Among 9 crystals that contain copper, a crystal with a band gap of 1.5 eV (tolerance 0.1 eV) is sought. Each candidate is calculated separately with r2SCAN+D3(BJ) in the unnamed code.

The following table gives the mean atomic mass of every candidate, which is available in advance.

```
candidate           mean atomic mass (u)
Cu2WS4 (P-42m)                      62.7
CuSeCN (P6_3mc)                     42.1
CuI2 (P4_2/nmc)                    105.8
ZnCu2SiS4 (Pmn2_1)                  43.6
BeCu2GeTe4 (I-4)                    89.9
Cu3Au (I4/mmm)                      96.9
Ti2CuRu (P4/mmm)                    65.1
AlInCu2O4 (P-3m1)                   41.6
CuBC4N4 (P-43m)                     17.8
```

Earlier results for crystals that contain copper show that those with a higher mean atomic mass mostly have a smaller band gap. This guides the choice of candidates.

1. The first candidate is BeCu2GeTe4. Its band gap is 0.2 eV.
2. The value is too low. Cu2WS4, with its lower mean atomic mass of 62.7 u, is calculated next and yields 1.5 eV.

This crystal meets the criterion, which concludes the search.